# Adjusting the strain along [100] under uniaxial stress to reach a set transverse strain in In4Sb2AsP (Pm)

We sought the strain along [100] under uniaxial stress at which the transverse strain of In4Sb2AsP (Pm) reaches −0.7 % to within 0.1 %, using PET-OMAD-S calculations in UPET 0.3.1. Runs are available at -2, -1, +1 and +2 % and at no other settings.

An initial calculation at −2 % returned 0.8 %.
The current result was too high, and given that a crystal that is stretched in one direction usually shrinks across it, the appropriate next setting was −1 %. This run returned 0.4 %.
A straight line through the last two points reaches the target at about +1.8 %. The nearest available setting is +2 %, which gave −0.7 %.
The target is satisfied at +2 %, where the value is −0.7 %. This required three runs.